Which of the crystals that contain aluminium has the wanted minimum direct gap

Here is how I searched 12 crystals that contain aluminium for a minimum direct gap of 3.63 eV, within 0.08 eV. The runs used rSCAN in GPAW 26.7.0, one candidate at a time.

Each candidate's mean atomic mass was already available:

| candidate | mean atomic mass (u) |
|---|---|
| ScAlN2 (P3m1) | 25.0 |
| Al2Ga2AsP3 (Pm) | 45.2 |
| GaAlP2 (P3m1) | 39.7 |
| Al2AsP (Cm) | 40.0 |
| ScAlN2 (P-6m2) | 25.0 |
| Al3AsP2 (P3m1) | 36.3 |
| AlAs (wurtzite) | 51.0 |
| YAlAs2 (P3m1) | 66.4 |
| GaAlAs2 (P3m1) | 61.6 |
| AlP (wurtzite) | 29.0 |
| GaAlN2 (P3m1) | 31.2 |
| ScAl2GaO6 (Cm) | 26.5 |

The choice follows a trend seen for crystals that contain aluminium: where the mean atomic mass is higher, the minimum direct gap is mostly smaller. The first candidate was YAlAs2. Its minimum direct gap came out at 1.73 eV. Too low. Next was GaAlP2, with a lower mean atomic mass of 39.7 u. The result was 2.04 eV. That falls short. A crystal with a lower mean atomic mass should help, so I ran ScAlN2 (P3m1), whose mean atomic mass is 25.0 u. It gave 3.62 eV. This one fits, so I stopped here.